The volume per atom of TiMoTe2S2 (P-6m2) depends on the biaxial strain in the (0001) plane. We look for the biaxial strain in the (0001) plane that gives 21.825 Å³, within 0.020 Å³. For this we run rev-vdW-DF2 calculations in VASP 6.6.1. The calculations can be done only at 0, +0.5, +1 and +1.5 %.

At 0 %, the first run gives 21.484 Å³. So far the result is too low. Since stretching a crystal usually gives it more volume, we move to +1 %. The result is 21.733 Å³. A straight line through the last two runs reaches the target at about +1.37 %. The nearest available setting is +1.5 %. It gives 21.816 Å³. The value lies within the tolerance. We stop after three runs.